**A search for a given ionisation energy among films with (111) faces that contain fluorine**

The goal is an ionisation energy of 8.926 eV, within 0.060 eV. There are 9 films with (111) faces that contain fluorine to choose from, and each is calculated with r2SCAN in the unnamed code only when needed.

Known from earlier calculations, the band gap of each candidate is given in the following table.

| candidate | crystal structure | film | band gap (eV) |
|---|---|---|---|
| SrF2(111) | fluorite | 10.2 Å | 7.2 |
| Cd3Br2F4(111) | – | 10 Å, Br at the surface | 2.7 |
| CdF2(111) | fluorite | 19.0 Å | 3.9 |
| Cd3H2F4(111) | – | 10 Å, H at the surface | 2.7 |
| Ca3Br2F4(111) | – | 9 Å, Br at the surface | 4.8 |
| CaF2(111) | fluorite | 18.8 Å | 7.6 |
| Ca3Cl2F4(111) | – | 9 Å, Cl at the surface | 6.2 |
| Ge3F(111) | – | 10 Å, H-capped, F at the surface | 0.5 |
| Cd3Cl2F4(111) | – | 10 Å, Cl at the surface | 3.6 |

Among films with (111) faces that contain fluorine, earlier results show that a larger band gap mostly goes with a higher ionisation energy. We use this to choose the next candidate.

First, Cd3Br2F4(111) is calculated, giving 7.537 eV.

Too low. A larger band gap is needed, so Ca3Cl2F4(111) (6.2 eV) is next, giving 8.963 eV.

That is within the tolerance, so this crystal is the answer, found after two runs.